Among 13 crystals of space group R3m, we looked for one with a minimum optical phonon frequency of 45.8 cm⁻¹, allowing 3.0 cm⁻¹, and evaluated the candidates one by one with PET-OMat-S in UPET. From earlier calculations, the candidates have the following values of bulk modulus.

| candidate | bulk modulus (GPa) |
|---|---|
| NaSbSeS | 38 |
| NaBiSeS | 38 |
| CdPb4Te4Se | 37 |
| Ti3Mo2C2N3 | 270 |
| TaNbMoC2 | 265 |
| Y2Pd2BiSb | 82 |
| Cd4HgSe4S | 45 |
| SrZrPd2Bi2 | 57 |
| Co7W3Mo3 | 236 |
| AlIn6Sb5As2 | 41 |
| Al2GaIn2Sb5 | 42 |
| Mg4Cd4Se3S5 | 50 |
| TiWCN | 292 |

For crystals of space group R3m, earlier results show a higher minimum optical phonon frequency mostly where the bulk modulus is higher, so this trend guides the search.

Starting with AlIn6Sb5As2, we obtain 19.4 cm⁻¹. Too low, so a higher bulk modulus was needed next. SrZrPd2Bi2, with a bulk modulus of 57 GPa, yields 49.9 cm⁻¹. Joining the last two results by a straight line suggests a bulk modulus of roughly 55 GPa. The closest remaining candidate is Mg4Cd4Se3S5, at 50 GPa, which yields 21.0 cm⁻¹. Taken together, the results so far and the rule guiding the search place the wanted crystal at a bulk modulus between 50 GPa and 57 GPa, but none of the remaining untried candidates falls in that range. The closest result was that of SrZrPd2Bi2, at 49.9 cm⁻¹, so the search ends here after three runs without a match.